## Searching crystals that contain germanium for a target band gap

Using WC in SIESTA, we calculate the band gap of 10 crystals that contain germanium one by one until we find a value within 0.050 eV of 0.238 eV.

The candidates and their known mean atomic mass are listed below.

```
candidate	mean atomic mass (u)
ZrSiGeC (R3m)	51.0
Si2Ge3Sn (I-4m2)	65.5
Ni4Pd3SiGe4 (I4mm)	72.7
BaLiAgGeSe4 (I-4)	80.1
ZrGe2N4 (R3m)	41.8
Mg2Ge3Sn3O8 (Pm)	46.9
ZrTiGe2O6 (I4mm)	38.0
TaSiGeC (R3m)	73.4
ZrGe2SnO6 (P4/mmm)	45.1
TiNbGe2 (Pmm2)	71.5
```

We rely on a trend seen earlier for crystals that contain germanium: where the mean atomic mass is higher, the band gap is mostly smaller. This helps decide which candidate comes next.

Run 1: ZrGe2SnO6, giving 1.291 eV. Too high. We move to a crystal with a higher mean atomic mass, namely TaSiGeC (73.4 u), which gives 0.000 eV. According to a straight line through the two most recent results, the target corresponds to a mean atomic mass of about 68.2 u. The candidate closest to this value is Si2Ge3Sn, with 65.5 u, and it produces 0.233 eV. This crystal falls within the tolerance of the target, so the search ends with it.